Among 11 crystals that contain arsenic I want to find one with a minimum direct gap of 1.704 eV, within 0.090 eV. The minimum direct gap is computed with PBE0@PBE in GPAW 26.7.0 for one candidate after another. The crystal structures had been relaxed beforehand with a different method, PBEsol. For every candidate the mean atomic mass is known in advance, as the following table shows.

```
candidate          mean atomic mass (u)
Al2GaAs2P (Imm2)                   50.8
Al3AsP2 (P3m1)                     36.3
AlGa4As5 (I-4)                     68.0
GaInAsP (Cm)                       72.6
Ga3AsP2 (I-4m2)                    57.7
Ba2PbAs2 (Cmc2_1)                 126.3
Al5InSb4As2 (Cm)                   73.9
AlAsO4 (I-4)                       27.7
Al2InAs2P (Cm)                     58.3
MgAs2O6 (Cmmm)                     30.0
Ga2AsP (R3m)                       61.3
```

Within crystals that contain arsenic, earlier results point to a trend: the mean atomic mass and the minimum direct gap mostly move in opposite directions. I choose the next candidate with this in mind.

The first candidate is MgAs2O6. It gives 2.681 eV.

Since the value lies above the target, I choose a crystal with a higher mean atomic mass. This is Al2GaAs2P (50.8 u), which gives 3.060 eV.

The result for Al2GaAs2P moved away from the target, against the rule of thumb, so the mean atomic mass is not all that matters. I carry on with the search. Since the value lies above the target, I choose a crystal with a higher mean atomic mass. This is GaInAsP (72.6 u), which gives 1.781 eV.

That meets the target 1.704 eV within the tolerance, so the search ends with this crystal.